In this exercise we ask at which biaxial strain in the (100) plane the in-plane stress of Ti2TaWSi4 (Pmm2) reaches 4.0 GPa, within 0.4 GPa. We answer the question with PBEsol calculations in VASP. Only -2, -1, +1 and +2 % are available as settings for the runs, and any answer must be chosen from among them.

As a starting point we take +1 %, and the result is 2.4 GPa.

Since the value is too low and more stretching needs more tensile stress, there is no need to test settings on the other side. The next run, at +2 %, produces 3.9 GPa.

This lies within the tolerance of the target, so the search ends here.